Target for ZnCdO2 (P-4m2): a volume per atom of 13.82 Å³, within 0.01 Å³. I change the biaxial strain in the (100) plane and calculate each setting with PBEsol+SOC in the unnamed code. Runs are possible at -1, -0.5, 0, +0.5 and +1 % and at no other setting.

Starting at -1 %, I get 13.64 Å³. So far the result is too low. I know that stretching a crystal usually gives it more volume, so the next setting to try was -0.5 %. It gave 13.70 Å³. The linear estimate from the last two runs is about +0.50 %. I used +0.5 %, the closest setting, and got 13.82 Å³. That matches 13.82 Å³ within tolerance. Done.